Of 9 crystals of space group P3m1, one is sought whose elastic constant C11 comes to 158.90 GPa, within 10.00 GPa. Each candidate is calculated in turn with r2SCAN in the unnamed code. Earlier calculations give the volume per atom of each candidate:

```
candidate  volume per atom (Å³)
TiV2MoN4                    9.2
TaWGe                      17.3
AlGa5SbP5                  21.6
AgRhIr2                    14.8
AlGaInP3                   22.1
TiSiC2                     11.7
Si5Sn                      22.4
Ga2InAs2P                  23.8
Mg3TeS2                    26.0
```

Earlier results for crystals of space group P3m1 show that those with a larger volume per atom mostly have a lower elastic constant C11. This guides the choice among the candidates.

1. Starting with Mg3TeS2, the result is 79.75 GPa.
2. Too low, so the search moves to a smaller volume per atom. The choice is Ga2InAs2P, with 23.8 Å³, which gives 128.19 GPa.
3. By a linear estimate, the target lies at a volume per atom of about 22.4 Å³. The next candidate is Si5Sn, nearest at 22.4 Å³, with a result of 163.86 GPa.

This is the crystal that was looked for, and the search stops here.